Searching crystals that contain sulfur for a given mean nearest-neighbour distance

The runs below search 11 crystals that contain sulfur for one whose mean nearest-neighbour distance is 2.515 Å, allowing 0.030 Å either way. Each run covers one candidate and uses MACE-MPA-0 in MACE.

The search uses the mean atomic mass of each candidate, already known and given in this table.

| candidate | mean atomic mass (u) |
|---|---|
| BaCdSO (Cmcm) | 74 |
| CdSnS2 (P4/mmm) | 74 |
| V2CuS4 (spinel) | 42 |
| Ba4SO3 (Pm-3m) | 79 |
| LiSbS2 (I4_1/amd) | 48 |
| Cd2Pb2SeS3 (P3m1) | 102 |
| SnPb2SeS2 (I4mm) | 113 |
| Pd4S (P-42_1c) | 92 |
| CaS2 (I4/mmm) | 35 |
| Mg3B2S6 (Pnnm) | 26 |
| La4MgS6O (P6_3mc) | 66 |

The choice of candidates is guided by earlier results for crystals that contain sulfur. In these, a higher mean atomic mass has mostly come with a larger mean nearest-neighbour distance.

LiSbS2 is calculated first, with a result of 2.720 Å.

The last result is too high, so a crystal with a lower mean atomic mass is next: Mg3B2S6, whose mean atomic mass is 26 u. It gives 2.029 Å.

A linear estimate from the last two results places the target near a mean atomic mass of 41 u. The closest remaining candidate is V2CuS4, at 42 u. It gives 2.289 Å.

This search did not find a matching crystal in three runs. Its results, read together with the search rule, place the wanted mean atomic mass between 42 u and 48 u. No untried candidate has a mean atomic mass within those bounds. The closest value obtained was 2.720 Å, for LiSbS2.